I wanted to find the strain along [0001] under uniaxial stress at which Li2Ta3MnO8 (R3m) had a volume per atom of 12.10 Å³, to within 0.01 Å³, and ran SevenNet-l3i5 calculations in SevenNet to find it. I was limited to runs at 0, +1, +2 and +3 %, so no intermediate settings were tried.

At 0 %, the first result was 11.88 Å³. Since stretching a crystal usually gives it more volume and the current value was too low, the next run went to +2 %. That run gave 12.02 Å³.

Drawing a straight line through the last two results put the target at roughly +3.1 %, so I ran the closest available setting, +3 %. It gave 12.09 Å³. The result was within the tolerance, which ended the search after three runs.